This search determined the thickness of a film with (010) faces at which the band gap of Ag2S (Cmcm) equalled 1.842 eV within 0.050 eV, using PBE in the unnamed plane-wave code. At no setting other than 3.7, 7.4, 11.1 and 14.8 Å was a run possible.

The search began at 11.1 Å, where the calculation gave 1.393 eV. Because the value was too low and the direction of change was not yet known, 7.4 Å was tried next, with a result of 1.849 eV. This met the tolerance, and the search stopped after two runs.